I wanted to find the biaxial strain in the (010) plane at which LaYTa2O8 (P2) has a volume per atom of 13.58 Å³ (tolerance 0.02 Å³), so I ran MACE 0.3.16 with MACE-MPA-0 at several settings. Of all the settings, only -2, -1, 0, +1 and +2 % are open to me for runs.

At 0 %, the first result was 13.44 Å³. The last result was too low, and since stretching a crystal usually gives it more volume, +1 % was the sensible next setting. That run gave 13.54 Å³. The last step went the right way but not far enough, so I went on to +2 %. It gave 13.64 Å³. I could not find a setting within the tolerance. The target, 13.58 Å³, lies between what I got for +1 % and for +2 %, which are next to each other in the list. +1 % is closer, with 13.54 Å³, and linear interpolation suggests the target would be reached near +1.4 %.